Calculations with r2SCAN in VASP 6.6.1 are used to find the share of As replaced by P at which the volume per atom of Ga2SbAs (P3m1) comes to 25.31 Å³, to within 0.07 Å³. Calculations are available only at 0, 33.3, 66.7 and 100 %.

A first calculation at 0 % yields 25.79 Å³. A value that is too high at the very edge of the range leaves only one direction open. Accordingly, 66.7 % is tried next, with a result of 24.84 Å³. A straight line through the two most recent results suggests the target near 34 %. The closest available setting is at 33.3 %, and there the value is 25.30 Å³. This satisfies the tolerance. The search therefore ends, having required three runs in total.